One candidate at a time, calculations with SevenNet-l3i5+D3(BJ) in SevenNet 0.13.0 determine the density until one of 10 crystals of space group I-4 gives 3.90 g/cm³ within 0.10 g/cm³.

The table below gives the known mean atomic mass for all candidates.

| candidate | mean atomic mass (u) |
|---|---|
| Si5GeN8 | 23.22 |
| Zn4SiGeO8 | 35.02 |
| MgIn2Te4 | 109.19 |
| GaIn4P5 | 68.39 |
| BNO4 | 14.80 |
| ScTaGe2O8 | 41.60 |
| Ge5SnN8 | 42.42 |
| LaScTaNbO8 | 48.81 |
| LiGeBO4 | 22.05 |
| ZrHfSiGeO8 | 41.54 |

For crystals of space group I-4, earlier results link a higher mean atomic mass to a higher density in most cases. The choice of the next candidate follows this trend. LiGeBO4 comes first and gives 3.62 g/cm³. Too low. A candidate with a higher mean atomic mass follows, namely Si5GeN8 at 23.22 u, and yields 3.92 g/cm³. This crystal meets the target of 3.90 g/cm³, so no further candidate follows.